### Finding the share of B replaced by Al that gives BN (P-6m2) a target band gap

The study seeks the share of B replaced by Al at which BN (P-6m2) has a band gap of 2.703 eV, within 0.100 eV. We run r2SCAN in VASP to find it. A relaxation with rVV10 precedes these calculations and fixes the structures. Runs are available at 0, 16.7, 50, 83.3 and 100 % and at no other setting.

At 16.7 %, the first calculation yields 4.397 eV. The value lies above the target. With only one run, the direction is unclear, so a second run at 50 % follows and gives 3.445 eV. Drawing a straight line through the last two results places the target near 76 %. We take 83.3 %, the nearest setting we can use, and obtain 2.683 eV. With this the search reaches 2.703 eV within the tolerance and stops.